At which biaxial strain in the (0001) plane does the strain normal to the plane of NbN (NiAs type) reach 0.586 %, within 0.100 %? Calculations with PBEsol in VASP are used to answer this question. Calculations are available only at the following settings: -2, -1, +1 and +2 %.

Starting at +2 % gives a value of -1.055 %. It is well established that a crystal that is stretched in a plane usually gets thinner across it. As the current result was too low, the setting +1 % was the sensible next choice, and it returned -0.525 %. On a linear estimate from the last two runs, the target lies near -1.1 %. The nearest setting on offer is -1 %, with a result of 0.533 %. With this result inside the tolerance, the search is complete after three runs.